For 12 crystals of space group P3m1, the minimum direct gap is computed one by one with PBE using Quantum ESPRESSO, until a value of 1.21 eV within 0.10 eV is found. The volume per atom of each candidate is known from earlier calculations and is listed in the following table.

```
candidate,volume per atom (Å³)
ScGa5N6,12.2
MgZn2HgS4,22.5
GaBP2,16.0
LaSc2BiO6,14.0
Si5GeC6,10.8
Mg3Cd3Se2S4,25.8
LaYSc2O6,13.4
Cs3SbAsI9,47.4
AlIn2P3,24.4
ZnCd2TeSe2,29.7
ZnCdHgS3,24.3
NaLiS2,19.8
```

The choice is guided by earlier results for crystals of space group P3m1, in which the minimum direct gap is mostly smaller where the volume per atom is larger.

1. The first candidate is LaSc2BiO6, and its minimum direct gap comes out as 2.04 eV.
2. Since the result is too high, a larger volume per atom is required. The candidate MgZn2HgS4 (22.5 Å³) gives 0.97 eV.
3. A straight line through the last two results puts the target at a volume per atom of about 20.6 Å³. Of the candidates left, NaLiS2 comes nearest, at 19.8 Å³. It gives 1.15 eV.

The target, 1.21 eV, is met by this crystal, which is therefore the one sought.